Calculations with PET-OMat-S in UPET 0.3.1 are used to find the strain along [0001] under uniaxial stress that brings the uniaxial stress of Ti2SnC (P6_3/mmc) to −5.6 GPa, within 0.5 GPa. Calculations can be done at -2, -1, +1 and +2 % and at no other setting.

The search begins at +2 %, with a result of 4.2 GPa. It is known that more stretching needs more tensile stress. With the current value too high, the search continues at −1 %, which yields −2.8 GPa. By a linear estimate from the last two runs, the target lies at about −2.2 %. The next run is at −2 %, the nearest available setting, and gives −5.5 GPa. This agrees with −5.6 GPa to within the tolerance, and the search is complete.